The task here is to pick out, from 9 crystals that contain germanium, one with a mean nearest-neighbour distance of 2.441 Å to within 0.010 Å. The mean nearest-neighbour distance is calculated one crystal after another, using HSE06 in the unnamed plane-wave code. Here is the known mean atomic mass for every candidate:

```
candidate           mean atomic mass (u)
Mg2GeSnSe6 (R3)                     71.4
ZnCu2GeTe4 (I-42m)                  96.9
RuMoGe (P-6m2)                      89.9
GeSn (zinc blende)                  95.7
Zn4Si3GeO12 (R3)                    30.5
Ru4SiGe (P4/mmm)                    84.2
GeSnSe4 (I-4)                       84.5
MnCd2Re5Ge4 (Cmmm)                 125.1
CuGeAsS (R3m)                       60.8
```

Among crystals that contain germanium, a higher mean atomic mass has mostly gone with a larger mean nearest-neighbour distance in earlier results, so the search uses that as a guide.

Starting with GeSn, the calculated mean nearest-neighbour distance is 2.654 Å.

Too high. Going to a lower mean atomic mass, I picked Mg2GeSnSe6 (71.4 u), which gives 2.591 Å.

That's too high, so next is a crystal with a lower mean atomic mass: CuGeAsS, at 60.8 u. It gives 2.288 Å.

Nothing found after three runs. The goal was 2.441 Å, and the results point to a mean atomic mass somewhere between 60.8 u and 71.4 u. No candidate left to try sits in that range. The nearest value came from Mg2GeSnSe6, with 2.591 Å.